**Searching crystals that contain arsenic for a target Young's modulus**

We look for a Young's modulus of 118 GPa, within 2 GPa, among 12 crystals that contain arsenic. One crystal is calculated at a time. The method is PBE+D4, and the program is CP2K 2026.2.

Each candidate has a known formation energy from previous calculations. The table shows these values.

| candidate | formation energy (eV/atom) |
|---|---|
| AlInSbAs (Pmm2) | -0.1556 |
| In3AsP2 (I-4m2) | -0.1898 |
| Al3SbAs2 (I-4m2) | -0.2782 |
| In4SbAsP2 (P-4m2) | -0.1274 |
| Al2AsP (R3m) | -0.5085 |
| As2Te2Se (R-3m) | -0.0794 |
| In3SbAsP (Cm) | -0.1255 |
| Al6Sb2As3P (Cm) | -0.3266 |
| Al3AsP2 (Imm2) | -0.5501 |
| Al3AsP2 (I-4m2) | -0.5481 |
| InAs (Immm) | -0.0706 |
| In3AsP2 (Imm2) | -0.1927 |

Earlier results for crystals that contain arsenic show a trend. Those with a higher formation energy mostly have a lower Young's modulus. This trend guides the choice of candidates.

The search starts with In3AsP2 (I-4m2). The result is 75 GPa. The last result is too low. A lower formation energy should help, so Al3AsP2 (Imm2) (-0.5501 eV/atom) is calculated. It gives 117 GPa. The search ends with Al3AsP2 (Imm2), at 117 GPa. It took two runs.